## Screening films with (100) faces for a particular ionisation energy

Calculations with PBE+D3 in VASP are used to identify which of 11 films with (100) faces reaches an ionisation energy of 5.462 eV, within 0.100 eV. The candidates are treated one at a time. Relaxation of the crystal structures preceded these calculations and was carried out with PBEsol. For each candidate, the band gap is already known from previous calculations:

```
candidate        crystal structure    film  band gap (eV)
Cd5TeSe2S2(100)              I-4m2   8.6 Å          1.131
MgGeN2(100)                 Pna2_1  11.0 Å          1.396
CdSO4(100)                  Pmn2_1   6.5 Å          3.094
Ga5SbAs4(100)                 Imm2   8.2 Å          0.922
Al2O3(100)                    C2/m  22.9 Å          4.289
Ga2O3(100)                    C2/m  17.9 Å          2.244
SiGeO4(100)                   C2/m  13.1 Å          0.399
Al3As2P(100)                 I-4m2   5.9 Å          0.288
GeO2(100)                   rutile   6.6 Å          2.403
Al4GaAs5(100)                  I-4   9.0 Å          0.552
BaTe3(100)                 P-42_1m  15.8 Å          0.924
```

The choice of candidates is guided by a trend seen in earlier results for films with (100) faces, in which a larger band gap is mostly accompanied by a higher ionisation energy.

The first candidate is SiGeO4(100), whose ionisation energy comes out as 6.345 eV. The result exceeds the target, and the search turns to a smaller band gap. The choice is Al3As2P(100), at 0.288 eV, which yields 5.399 eV. This crystal is therefore the one sought, and the search ends here.